## Identifying a crystal with a specified maximum zone-centre phonon frequency without LO shift among crystals of three elements

The question is which of 12 crystals of three elements has a maximum zone-centre phonon frequency without LO shift within 20.00 cm⁻¹ of 588.52 cm⁻¹. PBEsol calculations in GPAW are done for one candidate at a time.

The following table gives the mean nearest-neighbour distance of every candidate. These values come from earlier calculations.

| candidate | mean nearest-neighbour distance (Å) |
|---|---|
| CaMoO3 (cubic perovskite) | 2.12 |
| KLiSe (P4/nmm) | 2.86 |
| ZnHgS2 (R3m) | 2.38 |
| Cs2GeF6 (Fm-3m) | 2.13 |
| FeSiAs (half-Heusler) | 2.38 |
| InNiSn (half-Heusler) | 2.65 |
| NaAgCl2 (P4/mmm) | 2.74 |
| Al3As2P (Imm2) | 2.40 |
| CaMnF6 (Fm-3m) | 1.87 |
| Ga2CuPt (P4/mmm) | 2.65 |
| PdPtTe2 (P-3m1) | 2.78 |
| VSiC2 (R3m) | 1.90 |

For crystals of three elements, earlier results indicate that the maximum zone-centre phonon frequency without LO shift is mostly lower when the mean nearest-neighbour distance is larger. This rule guided the next choice.

For the first candidate, Al3As2P, the result is 417.56 cm⁻¹. The result is too low, so a crystal with a smaller mean nearest-neighbour distance is chosen next: CaMoO3, with 2.12 Å. It gives 679.02 cm⁻¹. A straight line through the last two results puts the target at a mean nearest-neighbour distance of about 2.22 Å. Of the crystals left, Cs2GeF6 comes nearest, at 2.13 Å, and gives 593.04 cm⁻¹. This is the crystal being searched for, and the search ends after three runs.